Among 10 crystals of space group Cmc2_1, one with a band gap of 5.12 eV is sought. The tolerance is 0.10 eV. Calculations use G0W0@PBE in VASP and cover one candidate per run. Each crystal structure was first relaxed with rev-vdW-DF2. The present values were calculated afterwards.

The mean atomic mass is available for all candidates. The table shows it.

| candidate | mean atomic mass (u) |
|---|---|
| SnO | 67.35 |
| ZnSnO2 | 54.02 |
| ZnGeO2 | 42.50 |
| ClF3 | 23.11 |
| BrF3 | 34.22 |
| SnPbO2 | 89.48 |
| GePbO2 | 77.96 |
| IF3 | 45.97 |
| GeSnO2 | 55.83 |
| GeO | 44.31 |

Guide for the search: earlier results for crystals of space group Cmc2_1. In these, the band gap is mostly smaller where the mean atomic mass is higher.

1. The search starts with ZnSnO2. The calculated band gap is 1.41 eV.
2. Since the value is too low, BrF3 follows. Its mean atomic mass of 34.22 u is lower. The calculation gives 5.13 eV.

This crystal matches the target of 5.12 eV. The search is complete after two runs.